Among 15 crystals that contain oxygen, we seek one whose density is 4.76 g/cm³, to within 0.20 g/cm³. Runs in SevenNet with SevenNet-0 give the density candidate by candidate.

Already known for each candidate is the mean atomic mass, listed here:

```
candidate           mean atomic mass (u)
SnSiO4 (Pmma)                      35.13
HfNb3O8 (Pmmm)                     48.77
La3YSc4O12 (Pm)                    43.87
Hf2NbGeO8 (C2/m)                   54.21
SrCaHf2O6 (P4/mmm)                 58.07
MgCo7O8 (P3m1)                     35.30
HfCd2SnO6 (Cm)                     61.80
LuYSi2O7 (C2)                      39.28
Mg2GeSnO6 (C2/m)                   33.59
NaSc2AgO4 (C2/m)                   35.60
YNbO4 (P2/c)                       40.97
MgZnO2 (R-3m)                      30.42
CsKNClO8 (I-4m2)                   29.12
Sr2CoNiO5 (P4/mmm)                 41.43
ScTaSn2O6 (Fm-3m)                  55.93
```

Among crystals that contain oxygen, earlier results show that a higher mean atomic mass mostly goes with a higher density. This guides the choice.

The search begins with HfCd2SnO6, whose density is 7.27 g/cm³.

That is too high, so the next candidate has a lower mean atomic mass: La3YSc4O12, at 43.87 u. It gives 5.46 g/cm³.

The last two results, joined by a straight line, call for a mean atomic mass near 36.94 u. Among the candidates left, NaSc2AgO4 at 35.60 u comes nearest and gives 4.75 g/cm³.

This crystal is the one the search looks for, and the search ends after three runs.